Shear strain between [110] and [001] and the mean nearest-neighbour distance of AlP (zinc blende)

For AlP (zinc blende), the shear strain between [110] and [001] is sought at which the mean nearest-neighbour distance equals 2.3637 Å, with a tolerance of 0.0007 Å. The values are obtained from calculations with MACE-MPA-0 in MACE. For this purpose, computations are limited to the values 0, +1.2, +2.4 and +3.6 %.

The starting point is +2.4 %, which gives 2.3680 Å. This value is too high, and a single run does not indicate in which direction to proceed. A second run is therefore made at +1.2 %, giving 2.3724 Å.

The last two runs, joined by a straight line, indicate the target at roughly +3.6 %. The closest setting that can be used is +3.6 %, where the result is 2.3638 Å. With this result the target of 2.3637 Å is met within the tolerance, and the search is complete.

For reference, the runs are tabulated below in the order of their execution.

```json
[
  {"strain (%)": 2.4, "mean nearest-neighbour distance (Å)": 2.3680},
  {"strain (%)": 1.2, "mean nearest-neighbour distance (Å)": 2.3724},
  {"strain (%)": 3.6, "mean nearest-neighbour distance (Å)": 2.3638}
]
```